# Share of Sn replaced by Ge required for a given volume per atom of SiSn (zinc blende)

For SiSn (zinc blende), the share of Sn replaced by Ge was sought at which the volume per atom equals 24.04 Å³ to within 0.20 Å³, using tblite with GFN1-xTB. Only the settings 0, 50, 75 and 100 % can be used for the runs.

An initial calculation at 50 % resulted in 24.94 Å³. Being above the target, this value calls for a second run to show which way to go. At 100 %, 23.14 Å³ was obtained. A linear estimate from the last two results places the target near 75 %. The closest available setting is 75 %, which gave 23.98 Å³. The target of 24.04 Å³ is thereby met within the tolerance, and the search was stopped.